Which of 9 crystals of four elements reaches an electronic permittivity of 3.654, within 0.200? We compute candidates one by one using PBEsol in the unnamed plane-wave code. The band gaps of the candidates come from earlier calculations and are listed below.

```
candidate,structure,band gap (eV)
CsRbPb2Cl6,Pmn2_1,3.1
Mg2TaAlO6,Fm-3m,1.7
YAl2InO6,Cm,2.6
BaSrHf2O6,Imm2,3.9
CdSbS2Br,C2/m,1.6
Ba2LaTaO6,C2/m,3.6
Zn3Be2CdTe6,P1,1.7
MgZn4S4O,Imm2,1.6
Al2GaAg3S6,P31m,1.3
```

Within crystals of four elements, earlier results show that a larger band gap mostly means a lower electronic permittivity. The search relies on this rule for these crystals only.

First candidate: YAl2InO6. Its electronic permittivity comes out at 4.064.

Too high. We pick CsRbPb2Cl6 with a larger band gap of 3.1 eV and obtain 3.543.

That matches 3.654, and the search ends with this crystal after two runs.